The pressure at which the mean nearest-neighbour distance of ZrTi2Pb3O9 (Cmmm) equals 2.0816 Å within 0.0005 Å is sought. Calculations are carried out with PBEsol in VASP 6.6.1. Only the settings 0, 1.5, 3 and 4.5 GPa are available for runs.

A first calculation at 1.5 GPa yields 2.0851 Å. Because pressure usually brings the atoms closer together and the current value is too high, 4.5 GPa is chosen for the next run. It yields 2.0784 Å. A linear estimate places the target at about 3.1 GPa. Since 3 GPa is the nearest setting available, the next run is made there, with a result of 2.0818 Å. The target is thereby met within the tolerance, so no further runs are made.

A complete record of the runs is given in the following table, ordered as they were performed.

| pressure (GPa) | mean nearest-neighbour distance (Å) |
|---|---|
| 1.5 | 2.0851 |
| 4.5 | 2.0784 |
| 3 | 2.0818 |